The task is to find the share of Rh replaced by Au that gives MgRh (CsCl type) a mean nearest-neighbour distance of 2.781 Å, to within 0.008 Å. The mean nearest-neighbour distance is calculated with r2SCAN in VASP. The settings open to calculation are 0, 25, 50, 75 and 100 %.

At 50 %, the calculation yields 2.746 Å. The value falls short of the target. To learn the direction, we try 0 %, which gives 2.674 Å. A linear estimate from the last two runs puts the target near 74 %. We run at 75 %, the closest available setting, and obtain 2.785 Å. With this result the target is met within the tolerance. In total the search took three runs.